The task is to find, among 11 films that contain sulfur, one with an electron affinity of 4.348 eV, to within 0.050 eV. Each candidate is calculated separately with HSE06 in the unnamed plane-wave code.

The following table collects the band gap of the candidates from earlier calculations.

```
candidate,crystal structure,film,band gap (eV)
Ag3AsS4(100),Pmn2_1,3.9 Å,2.668
CdHgS2(100),Pna2_1,7.2 Å,2.012
YS2(010),C2/m,6.4 Å,2.548
Ag2SnSeS2(100),Cmc2_1,6.1 Å,2.656
InAg2BS4(100),I-4,11.1 Å,2.252
SrAlGaS4(101),P4/nbm,9.2 Å,3.576
ZnAlPS(11-20),R3m,5.7 Å,1.945
GaAg2BS4(100),I-4,13.7 Å,2.186
In2S3(10-10),R-3c,7.6 Å,2.518
BeAg2SnS4(100),I-4,14.1 Å,2.453
Cd3Hg2SeS4(100),I-4m2,8.3 Å,1.780
```

To choose among the candidates, we use what earlier results for films that contain sulfur show: a larger band gap mostly comes with a smaller electron affinity.

First calculated is CdHgS2(100), and the result is 4.285 eV.

Since the result lies below the target, we turn to a crystal with a smaller band gap. This is ZnAlPS(11-20), at 1.945 eV, and it gives 4.193 eV.

The result for ZnAlPS(11-20) moved away from the target, against the rule of thumb, so the band gap is not all that counts. The search continues. Since the result lies below the target, we turn to a crystal with a smaller band gap. This is Cd3Hg2SeS4(100), at 1.780 eV, and it gives 4.324 eV.

That is within the tolerance of the target, and this crystal is the one we wanted.